A search over crystals of four elements for a given density

Calculations with r2SCAN in VASP are used to identify which of 14 crystals of four elements has a density of 4.621 g/cm³, to within 0.200 g/cm³. They are done one candidate at a time. The table below lists the candidates together with their mean atomic mass, which is already known.

| candidate | structure | mean atomic mass (u) |
|---|---|---|
| NaLiBi2Te4 | I-4m2 | 119.8 |
| LuScC3N6 | Cm | 30.9 |
| Pb4Te2SeS | Pm | 149.4 |
| Si2GeSnS8 | P3 | 42.0 |
| YAlGa2N4 | I-4 | 38.9 |
| Ba2ScNbS6 | Fm-3m | 60.5 |
| TiNbAlC | P-6m2 | 44.9 |
| LiCSN | P6_3mc | 16.3 |
| CdHgTeSe | Pm | 129.9 |
| Sc2AlAg3O6 | C2/m | 44.7 |
| Al2Ga4As5P | P1 | 61.5 |
| Si2GeSnO8 | C2/m | 31.3 |
| Ca2HgB2O6 | R-3m | 36.2 |
| Ca3Hf3Ge2C2 | P-4m2 | 82.5 |

Among crystals of four elements, a higher mean atomic mass has mostly been found together with a higher density in earlier results. The search makes use of this.

The calculation for LiCSN, the first candidate, yields 1.340 g/cm³. Too low. We move to a higher mean atomic mass and take Ca3Hf3Ge2C2, whose mean atomic mass is 82.5 u. The result is 6.996 g/cm³. A linear estimate from the last two results suggests a mean atomic mass of about 54.7 u. The closest remaining candidate is Ba2ScNbS6, at 60.5 u, which yields 4.151 g/cm³. The last two results indicate, by a linear estimate, a mean atomic mass of roughly 64.1 u. Among those left, Al2Ga4As5P with 61.5 u is nearest, and its result is 4.571 g/cm³. After four runs, Al2Ga4As5P is found to have 4.571 g/cm³, which meets the target of 4.621 g/cm³.